Finding a target density among crystals of space group Pm-3n

PBE calculations in SIESTA are used to find, among 10 crystals of space group Pm-3n, one with a density of 8.86 g/cm³. A result within 0.20 g/cm³ counts as a match. Candidates are calculated one by one.

Each candidate is listed below with its mean atomic mass, which is already known.

| candidate | mean atomic mass (u) |
|---|---|
| V3Sb | 69 |
| V3Al | 45 |
| Nb3Au | 119 |
| Nb3Os | 117 |
| Ta3Sb | 166 |
| NbGe3 | 78 |
| Ti3Ir | 84 |
| Mo3Ge | 90 |
| MgO | 20 |
| Nb3Sb | 100 |

Earlier data on crystals of space group Pm-3n link the mean atomic mass to the density. A higher mean atomic mass there mostly means a higher density. This directs the search.

The first run is for Nb3Au. Its density is 10.96 g/cm³.

The result is above the target. The next candidate should have a lower mean atomic mass. Mo3Ge, at 90 u, gives 9.73 g/cm³.

Linear estimate from the last two results: mean atomic mass of about 69 u. Nearest remaining candidate: V3Sb, at 69 u. Result: 7.50 g/cm³.

A linear estimate from the last two results gives a mean atomic mass of about 82 u. The closest remaining candidate is Ti3Ir, at 84 u. The result is 8.83 g/cm³.

This crystal is the match. The search took four runs.